## ZrHfTiN3 (Imm2): finding the strain along [100] under uniaxial stress that gives a target uniaxial stress

The question addressed by these PBEsol calculations in Quantum ESPRESSO 7.5 is at which strain along [100] under uniaxial stress the uniaxial stress of ZrHfTiN3 (Imm2) equals -2.792 GPa, within a tolerance of 0.600 GPa. Runs can be performed at -1.5, -0.75, +0.75 and +1.5 %, and at no settings in between.

We start at -1.5 %, where the calculation yields -5.893 GPa. At this point the result is too low. It is known that more stretching needs more tensile stress. This points the search toward -0.75 %, where the value is -2.932 GPa. The result lies within the tolerance, and the search is complete after two runs.